### Which thickness of a film with (001) faces gives WSi2 (I4/mmm) the right mean nearest-neighbour distance

So, for WSi2 (I4/mmm): which thickness of a film with (001) faces brings its mean nearest-neighbour distance to 2.567 Å, to within 0.002 Å? We'll work it out with PBEsol, using VASP 6.6.1. The runs are limited to 3.9, 7.8, 11.7 and 15.6 Å, with nothing in between.

First try: 7.8 Å, which gives 2.548 Å.

We're under the target. To see which way things go, we try 15.6 Å, and that gives 2.566 Å. So we're within the tolerance, and that ends the search.